Goal: a volume per atom of 24.35 Å³, within 0.30 Å³, among 10 crystals that contain selenium. Method PBE+D3, program GPAW, one crystal per run. Mean atomic mass of each candidate, already known:

```
candidate       structure  mean atomic mass (u)
Ga2SeS              P-3m1                  62.6
In2Cu2SeS3             C2                  66.5
Li2Se        antifluorite                  31.0
Zn3CdTe2Se2          Cmm2                  90.2
CuSe               P4/nmm                  71.3
Zn3CdTe2SeS            Cm                  84.3
CdSe            NiAs type                  95.7
InSe                P-6m2                  96.9
Zn4Te2SeS           P-42m                  78.5
GaInSeS             P-6m2                  73.9
```

Guide for the search: in earlier results for crystals that contain selenium, volume per atom mostly rises with mean atomic mass, a higher mean atomic mass going with a larger volume per atom.

Li2Se first. Result 17.16 Å³.

Below target, so higher mean atomic mass next: In2Cu2SeS3, mean atomic mass 66.5 u, gives 21.93 Å³.

Estimate by straight line: mean atomic mass ≈ 84.5 u. Next Zn3CdTe2SeS (84.3 u): 25.86 Å³.

Linear estimate puts the mean atomic mass at about 77.5 u, so Zn4Te2SeS (78.5 u) is next. It gives 24.48 Å³.

Accepted as the crystal looked for. Total: four runs.